Calculations with AM05 in SIESTA are used to search 10 crystals that contain platinum for a net spin moment per atom of 1.182 μB, within 0.030 μB. One candidate is calculated at a time. Structural relaxation was carried out in advance with PBEsol, not with the method used for the values reported here.

The candidates and their density of states near the Fermi level, as obtained in earlier calculations, are listed in the table below.

```
candidate    structure  DOS within 0.2 eV of the Fermi level (states/eV per atom)
Mn5Ni2Pt3       P4/mmm                                                      0.654
Mn2Ni5Pt        P4/mmm                                                      1.179
Fe2PdPt           Pmmm                                                      0.645
NiPt           WC type                                                      1.742
Fe2Ni5Pt        P4/mmm                                                      0.784
MnFe3Pd2Pt2       Pmmm                                                      1.136
Co2Ni5Pt        P4/mmm                                                      1.456
Fe5Ni2Pt3       P4/mmm                                                      0.744
MnFe2Ni5Pt2       P4mm                                                      1.309
FeCo2Pt           Pmm2                                                      0.914
```

For crystals that contain platinum, earlier results indicate that the net spin moment per atom is mostly smaller where the density of states near the Fermi level is higher. This trend is used to select the next candidate.

1. A first calculation, for Mn5Ni2Pt3, gives 2.127 μB.
2. To lower the result, the next crystal has a higher density of states near the Fermi level: Co2Ni5Pt, at 1.456 states/eV per atom. Its calculation gives 0.892 μB.
3. A straight line through the last two results puts the target at a density of states near the Fermi level of about 1.268 states/eV per atom. Of the remaining candidates, MnFe2Ni5Pt2 comes nearest (1.309 states/eV per atom), and it gives 1.176 μB.

This is the crystal in question, and no further candidates are examined.